For HfTe2 (CdI2 type), the biaxial strain in the (0001) plane that gives a volume per atom of 29.33 Å³, within 0.07 Å³, is sought with rev-vdW-DF2 calculations in Quantum ESPRESSO 7.5. The search is limited to runs at -3.6, -2.4, -1.2 and 0 %.

Run one: -3.6 %, with 28.51 Å³. The value so far is too low. Since stretching a crystal usually gives it more volume, the next run uses -2.4 %, which gives 28.92 Å³. On a straight line through the last two points, the target lies at about -1.2 %. A run at the nearest setting, -1.2 %, gives 29.34 Å³. That is close enough to 29.33 Å³, within tolerance, so no further run is made.